## Crystals that contain gallium with a given minimum direct gap

Which of 12 crystals that contain gallium has a minimum direct gap of 2.89 eV, within 0.10 eV? The minimum direct gap is calculated for one candidate at a time with HSE06 in VASP. Before these calculations, the structures were relaxed with r2SCAN. The candidates, with their known mean atomic mass:

\begin{tabular}{lr}
\hline
candidate & mean atomic mass (u) \\
\hline
Mg2GaIn3O8 (R-3m) & 42.20 \\
GaSe (Pnnm) & 74.35 \\
Al3Ga2As3P2 (R3m) & 50.71 \\
Ga4SbAs3 (R3m) & 78.18 \\
AlGaTe2 (I4/mcm) & 87.98 \\
GaB2SbP2 (P3m1) & 45.84 \\
ScGa2BN4 (P3m1) & 31.41 \\
ZnAlGaSe4 (I-4) & 68.28 \\
Sc3GaN4 (R-3m) & 32.58 \\
Ga6SbAs2P3 (Cm) & 65.24 \\
GaInSe2 (R3m) & 85.62 \\
Zn2GaCuTe4 (I-42m) & 96.80 \\
\hline
\end{tabular}

For crystals that contain gallium, earlier results indicate that the minimum direct gap mostly falls as the mean atomic mass rises: a higher mean atomic mass usually means a smaller minimum direct gap. This informs the selection. For GaB2SbP2, the first candidate, the minimum direct gap comes out as 1.19 eV. Since the value is too low, ScGa2BN4 follows, with its lower mean atomic mass of 31.41 u. The result is 3.78 eV. From the last two results, a linear estimate gives a mean atomic mass of about 36.37 u. The closest candidate left is Sc3GaN4 (32.58 u), which gives 2.72 eV. The results so far and the search rule place the sought crystal at a mean atomic mass between 31.41 u and 32.58 u, but none of the remaining candidates falls in this range. The closest result, 2.72 eV, was obtained for Sc3GaN4.